## Which strain along [111] under uniaxial stress gives the wanted Poisson's ratio for Ge (diamond)

The Poisson's ratio of Ge (diamond) should come to 0.2210, within 0.0010. The question is which strain along [111] under uniaxial stress achieves this. Runs with PBEsol in Quantum ESPRESSO 7.5 are used to find out. The search is limited to -2.4, -1.2, 0, +1.2 and +2.4 %. Runs cannot be made at any other setting.

The search starts at 0 %. The result is 0.2139.

That is too low. The direction is not yet known. A second run goes at +2.4 %. It gives 0.2062.

A straight line through the last two runs reaches the target at about -2.2 %. The nearest available setting is -2.4 %. It gives 0.2261.

A linear estimate from the last two runs points to about -1.2 %. The closest setting that can be used is -1.2 %. The result there is 0.2215.

This lies within the tolerance. The search took four runs.